## Finding the biaxial strain in the plane normal to [111] that gives NaCl (rock salt) a target volume per atom

For NaCl (rock salt) we ask which biaxial strain in the plane normal to [111] gives a volume per atom of 22.61 Å³ within 0.05 Å³. The answer comes from a series of PBE calculations carried out in the unnamed plane-wave code. Keep in mind that runs are possible only at -2.5, -2.08, -1.67, -1.25, -0.83, -0.42, 0, +0.42, +0.83, +1.25, +1.67, +2.08 and +2.5 %.

The first run, at 0 %, gives 23.09 Å³. At this point the value is too high. Recall that stretching a crystal usually gives it more volume. Following this, we move to -1.67 %, which gives 22.62 Å³. This matches the target of 22.61 Å³ within the tolerance, so the search stops after two runs.